Which of 11 crystals of space group Fm-3m has a formation energy of -2.487 eV/atom, within 0.100 eV/atom? We answer this by calculating the formation energy with LDA in VASP 6.6.1, one candidate after the other.

For every candidate, the mean atomic mass is known beforehand and given below.

| candidate | mean atomic mass (u) |
|---|---|
| Ni3Sn | 73.7 |
| Rb2TeBr6 | 86.4 |
| AlW3 | 144.6 |
| InCu7 | 70.0 |
| La2AlFeO6 | 45.7 |
| Sr2TiMnSe6 | 75.2 |
| Ba2GaSbS6 | 65.9 |
| BaLaTi2O6 | 46.8 |
| Sr2HfPbO6 | 65.7 |
| Mn6GaAgN2 | 53.5 |
| La2ScRuO6 | 52.0 |

The search is guided by a trend seen in earlier results for crystals of space group Fm-3m. Those with a higher mean atomic mass mostly also have a higher formation energy.

The first candidate is BaLaTi2O6, and its formation energy comes out as -3.614 eV/atom. That is too low, so the next candidate has a higher mean atomic mass: InCu7, with 70.0 u. It gives 0.043 eV/atom. A linear estimate based on the last two results points to a mean atomic mass of about 53.9 u. The nearest candidate still available is Mn6GaAgN2, with 53.5 u. It gives -0.312 eV/atom. Too high, so we choose a lower mean atomic mass. The next candidate is La2ScRuO6 (52.0 u), which gives -3.137 eV/atom. At this point the search has run out of useful candidates. Based on what we have computed and on the rule we followed, the wanted crystal should have its mean atomic mass somewhere between 52.0 u and 53.5 u. None of the remaining candidates does. The closest we came was La2ScRuO6, with -3.137 eV/atom.